Tuning the surface energy of GeO2 (P3_121) by thickness of a film with (0001) faces

GeO2 (P3_121), surface energy. Want 1.736 J/m², within 0.060 J/m². Will scan thickness of a film with (0001) faces. PBEsol calculations in the unnamed plane-wave code. We can compute at 5.7, 9.5, 13.3 and 17.1 Å and at no other settings.

Initial setting 17.1 Å. Got 0.603 J/m².

The first run used the setting at one end of the range. Its value was too low. Only settings on one side are left, so 13.3 Å is next. It gives 0.614 J/m².

Step helped, but too small. Continued to 9.5 Å. Value: 0.624 J/m².

Closer, still short. Further to 5.7 Å. Result: 1.720 J/m².

The result is within the tolerance. The search is finished after four runs.